For KLiTa2O6 (R32), we look for the pressure at which the lattice parameter a equals 5.442 Å to within 0.003 Å. Each run uses PBEsol in Quantum ESPRESSO. Only the settings 0, 1.5, 3 and 4.5 GPa can be computed, and the search is restricted to them.

We start at 0 GPa and obtain 5.491 Å. The value so far is too high. Since pressure usually shortens the lattice parameters, the next run moves to 3 GPa. It gives 5.444 Å. The result is close enough to 5.442 Å, and no further runs are needed.